Finding the biaxial strain in the (0001) plane that gives Bi2Te3 (R-3m) the band gap we want

We run CP2K 2026.2 with PBE+D3 on Bi2Te3 (R-3m) and change the biaxial strain in the (0001) plane until the band gap lands on 0.20 eV, within 0.01 eV. We can only run calculations at -0.5, 0, +0.5 and +1 %, so those are the settings we have to work with.

We start at 0 % and get 0.23 eV. We need a lower value but can't tell the direction from one run, so we check +0.5 %. It gives 0.20 eV. That is within the tolerance, so we stop here after two runs.